Our question concerns Fe4Co3Rh (P4/mmm): for which biaxial strain in the (001) plane is its mean nearest-neighbour distance equal to 2.4398 Å, within a tolerance of 0.0006 Å? We answer it by calculation, using VASP 6.6.1 with PBEsol. The available settings are limited to -3.6, -2.4, -1.2 and 0 %, and the answer must be sought among these.

At 0 %, the calculated value is 2.4465 Å. The value so far is too high. We know that stretching a crystal usually moves its atoms apart, so the next setting to try is -2.4 %. It gives 2.4345 Å. A linear estimate from the last two runs places the target near -1.3 %. The closest setting we can use is -1.2 %, and there the result is 2.4394 Å. This is within the tolerance of the target, so the search ends here after three runs.

The table below lists all the runs described above, in the order in which they were carried out.

| strain (%) | mean nearest-neighbour distance (Å) |
|---|---|
| 0 | 2.4465 |
| -2.4 | 2.4345 |
| -1.2 | 2.4394 |